**Locating the pressure at which Sn3N4 (Fd-3m) attains a given change in volume per atom**

We sought the pressure at which the change in volume per atom of Sn3N4 (Fd-3m) reaches -1.40 % to within 0.20 %, using PET-MAD-S 1.6+D3(BJ) calculations in UPET. Runs are available at 3, 6, 9 and 12 GPa and at no other settings.

At 12 GPa, the initial run gave a value of -5.34 %. An extreme setting was used for the first run, and its value fell short of the target. The remaining candidates therefore all lay to one side of it. Moving to 9 GPa gave -4.16 %. The last two results, joined by a straight line, point to about 2.0 GPa. A calculation at the nearest available setting, 3 GPa, gave -1.50 %. The result is within the tolerance, and no further runs were needed. In total the search took three runs.